### Finding a target electron affinity among films with (110) faces

Using rSCAN in VASP, we calculate the electron affinity of candidates from a set of 12 films with (110) faces, one at a time, until one lies within 0.100 eV of 3.562 eV. Before running these calculations, we relaxed all structures with r2SCAN.

We start from the band gap of each candidate, which earlier calculations provide. The table shows the values.

| candidate | crystal structure | film | band gap (eV) |
|---|---|---|---|
| BeSe(110) | zinc blende | 9.2 Å | 2.714 |
| Ba2S3(110) | I4_1md | 8.3 Å | 2.424 |
| Si(110) | Ia-3 | 4.7 Å, H-capped | 2.369 |
| GaSb(110) | zinc blende | 13.0 Å | 0.622 |
| MgSe(110) | zinc blende | 12.6 Å | 3.302 |
| InSb(110) | zinc blende | 13.8 Å | 0.754 |
| TiO2(110) | P4_2/mnm | 16.2 Å | 1.997 |
| KCl(110) | rock salt | 6.6 Å | 4.857 |
| SrCaPCl(110) | P4/mmm | 12.1 Å | 1.028 |
| Rb2NaCoF6(110) | Fm-3m | 6.1 Å | 0.974 |
| LaSO(110) | Cmce | 13.4 Å | 2.066 |
| CdO(110) | zinc blende | 10.8 Å | 0.657 |

For films with (110) faces, earlier results suggest that the band gap and the electron affinity move in opposite directions: a larger band gap mostly means a smaller electron affinity. The choice of candidate follows this rule.

Our first candidate, TiO2(110), gives an electron affinity of 5.681 eV.

We are above the target. The next crystal, MgSe(110), has a larger band gap (3.302 eV) and gives 3.248 eV.

From a straight line through the last two results, the target should sit at a band gap of about 3.134 eV. BeSe(110), with 2.714 eV, is the nearest remaining candidate and gives 3.599 eV.

That matches the target within the tolerance, and the search ends with this crystal.